### MgS (rock salt): reaching a target density by varying the biaxial strain in the (001) plane

We vary the biaxial strain in the (001) plane for MgS (rock salt). The goal is a density of 2.71 g/cm³, within 0.01 g/cm³. The calculations use PBE+D3(BJ) in CP2K 2026.2. Settings in between cannot be run. The allowed settings are -1, 0, +1 and +2 %.

We start at 0 %. The result is 2.67 g/cm³.

Our value is too low. It is known that stretching a crystal usually lowers its density. This points to -1 % as the next setting. With -1 %, the value is 2.71 g/cm³.

This result matches 2.71 g/cm³ within the tolerance. So the search is complete.